The formation energy should be -2.37 eV/atom, within 0.09 eV/atom. Candidates: 14 crystals of space group I-4m2, calculated in turn with SevenNet-0 in SevenNet 0.13.0.

The table lists the volume per atom of each candidate, taken from earlier calculations.

| candidate | volume per atom (Å³) |
|---|---|
| CsKNClO8 | 17.032 |
| ZrHfC2O8 | 9.710 |
| La3Ti2N3O4 | 13.500 |
| PbSb2Te4 | 36.488 |
| Cd5S4O | 24.190 |
| ZrPtRuSi2 | 15.864 |
| ZrHfSi2O8 | 11.152 |
| AlIn6As7 | 28.665 |
| GeBiSbS4 | 24.763 |
| NiPtSi | 14.240 |
| ZrGeO4 | 13.018 |
| LaNbSiGeO8 | 12.595 |
| GeBiSbSe4 | 28.028 |
| Mg3Te2Se | 31.715 |

The choice of candidates follows a trend seen earlier for crystals of space group I-4m2. Those with a larger volume per atom mostly have a higher formation energy. Run 1, Cd5S4O: -0.69 eV/atom. The result is too high. Moving to a smaller volume per atom, ZrHfSi2O8 at 11.152 Å³ gives -3.17 eV/atom. From the last two results on a straight line, the target lies at about 15.358 Å³ in volume per atom. The run on ZrPtRuSi2 (15.864 Å³) gives -0.88 eV/atom. A linear estimate puts the target at a volume per atom of about 12.798 Å³. LaNbSiGeO8 comes nearest with 12.595 Å³ and yields -2.51 eV/atom. Linear estimate: target near volume per atom 12.876 Å³. ZrGeO4, at 13.018 Å³, is closest among those left and gives -2.39 eV/atom. This crystal matches the target within the tolerance, which ends the search after five runs.